At which pressure does SnO2 (rutile) reach a lattice parameter a of 4.749 Å, within 0.006 Å? This is determined by calculations with PBE in VASP. The permitted settings are 0, 4, 8 and 12 GPa. No other values can be requested.

Starting value: 4.832 Å at 0 GPa.
The current value is too high. Since pressure usually shortens the lattice parameters, the next setting is 8 GPa, which gives 4.747 Å.
This value meets the target within the tolerance, and the search is finished after two runs.
Interpolation between runs places exactly 4.749 Å at about 7.81 GPa.